**Pt2Si (I4/mmm): finding the pressure that gives the wanted density**

We calculate the density of Pt2Si (I4/mmm) with PBEsol in the unnamed plane-wave code at several values of the pressure, and stop when it reaches 15.505 g/cm³ within 0.020 g/cm³. We restrict the search to 0, 1.5, 3 and 6 GPa, since the setup allows runs at these settings only.

Our first run uses 0 GPa and returns 15.134 g/cm³. The result so far is too low. Since pressure raises the density, the search moves to 3 GPa, which gives 15.329 g/cm³. Drawing a straight line through the last two results, we expect the target at about 5.7 GPa. The closest setting we can use is 6 GPa, which gives 15.514 g/cm³. This lies within the tolerance, and the search closes after three runs.